Using VASP 6.6.1 with PBEsol, we calculate the formation energy of 14 crystals that contain hafnium, one at a time, looking for a value of −0.70 eV/atom within 0.10 eV/atom. From previous calculations we already know the volume per atom of each candidate. These values are collected in the following table.

```
candidate,structure,volume per atom (Å³)
Hf2ZnPd,Heusler,17.6
Hf3SiO8,Pmmm,9.9
HfTiV2C2N2,P4/mmm,9.8
HfTaO4,P4/mmm,10.3
Y3HfN4,Cmmm,13.4
HfGe,rock salt,19.3
HfSn3O8,P2/m,12.3
KLaHfNbO6,F-43m,13.2
HfNb3Si4,Pmmn,15.9
HfTiGe,P4/nmm,17.8
ZrHfSn2O6,P4/mmm,13.9
SrHf2PbO6,Amm2,13.7
SrHf2W2S6,P4/mmm,19.3
ZrHf2SnO8,P-4m2,11.1
```

Previous work on crystals that contain hafnium shows that a larger volume per atom mostly comes with a higher formation energy, which gives us a sensible order in which to try the candidates. For SrHf2PbO6, the first candidate, the calculated formation energy is −3.08 eV/atom. The value lies below the target, and the next choice is therefore HfGe, with a larger volume per atom of 19.3 Å³. Its result is −0.65 eV/atom. That is within the tolerance, so the search ends here after two runs.